At which share of Mg replaced by Au does the distance to the site's neighbours of MgO (rock salt) reach 2.267 Å, within 0.002 Å? I answer this question with r2SCAN calculations in the unnamed code. I can only run the calculation at the following settings: 0, 3.7, 6.25 and 12.5 %.

I start with a run at 3.7 % and obtain 2.263 Å.

Since the result lies below the target and one run says nothing about the direction, I add a run at 12.5 %, which gives 2.279 Å.

A straight line through the last two runs reaches the target at about 5.9 %. The nearest setting available is 6.25 %, which gives 2.267 Å.

That meets the tolerance, and the search is complete.

The table below lists all the runs I have just described, in the order in which I made them.

```
share replaced (%)  mean distance to neighbours (Å)
3.7                                           2.263
12.5                                          2.279
6.25                                          2.267
```